Which of the crystals that contain indium has the wanted mean nearest-neighbour distance

I wanted one of 9 crystals that contain indium with a mean nearest-neighbour distance of 2.22 Å, within 0.02 Å. The candidates were calculated one by one with PBE+D3 in VASP. The mean atomic mass is already known for every candidate:

```
candidate    structure  mean atomic mass (u)
Ga3InTe4          P3m1                   104
In3Te4           Fd-3m                   122
Ga3InS4           P3m1                    57
In6PN5            P3m1                    66
Ga3InSe4          P3m1                    80
Ga4In2SbAs5       P3m1                    84
InAu         rock salt                   156
GaInN2            R-3m                    53
CaIn2Si2          P4mm                    65
```

Earlier results for crystals that contain indium show that a higher mean atomic mass mostly goes with a larger mean nearest-neighbour distance, so that's a useful guide for picking the next candidate.

First up: Ga3InSe4, with a mean nearest-neighbour distance of 2.52 Å. Too high. Moving to a lower mean atomic mass, the next candidate is GaInN2 (53 u), which gives 2.20 Å. This one meets the target of 2.22 Å, so the search ends here after two runs.